The goal is the biaxial strain in the (10-10) plane that brings the strain normal to the plane of Ru (hcp) to 1.12 %, with a tolerance of 0.20 %. The runs use PBE in VASP 6.6.1. Only the settings -3, -1.5, +1.5 and +3 % are available for runs.

The search begins at +1.5 %, with a result of -0.91 %. The value so far is too low. Since a crystal that is stretched in a plane usually gets thinner across it, the search moves to -3 %, which gives 2.12 %. A straight line through the last two runs reaches the target at about -1.5 %. The nearest available setting is -1.5 %, which gives 1.02 %. That is within the tolerance, which ends the search after three runs.